Here there are 14 crystals that contain strontium, and the goal is the one whose bulk modulus comes to 47 GPa, within 2 GPa. Each candidate is calculated separately with PBEsol, using VASP. Here is the volume per atom for each candidate, taken from earlier calculations:

```
candidate	structure	volume per atom (Å³)
SrCuPdGe2	I-4m2	18.797
SrSnP	P4/nmm	27.711
SrHfSb2Te2	P4mm	27.604
BaSr	CsCl type	54.991
SrAl2As2	P6_3/mmc	24.436
BaSrF4	P4/mmm	17.788
SrCo2Si2	I4/mmm	15.928
SrSbH	R3m	25.251
BaSr2O3	P-3m1	18.108
Sr2CaSe3	P-3m1	28.331
BaSr2Hg3	P-3m1	31.552
SrMg2N2	P4mm	16.207
SrZrO3	Pnma	13.714
SrScGeH	P-6m2	20.257
```

Earlier results for crystals that contain strontium show that a larger volume per atom mostly goes with a lower bulk modulus, and we use that to pick the next candidate. The first calculation is for SrAl2As2, and the result is 59 GPa. The value lies above the target. A crystal with a larger volume per atom should help, so SrHfSb2Te2 (27.604 Å³) is next, giving 59 GPa. The result is too high, so a crystal with a larger volume per atom comes next: BaSr2Hg3, with a volume per atom of 31.552 Å³. It gives 31 GPa. Following a straight line through the last two results lands at a volume per atom near 29.296 Å³. Sr2CaSe3, at 28.331 Å³, is the nearest remaining match, and it gives 47 GPa. So this is the crystal we were looking for.